We want the mean nearest-neighbour distance of Cd2TeSe (P-4m2) to come to 2.6684 Å, within 0.0009 Å, and ask which biaxial strain in the (001) plane achieves this. The answer comes from bond-order calculations in LAMMPS 22 Jul 2025. We can carry out runs at -2.4, -1.6, -0.8 and 0 % and at no other settings.

At 0 %, the starting point, the result is 2.6753 Å.

So far the value is too high. Physics gives a clear hint here: stretching a crystal usually moves its atoms apart. Following that hint, we move to -0.8 % and obtain 2.6689 Å. We have our answer: -0.8 %, giving 2.6689 Å. It took two runs to get there.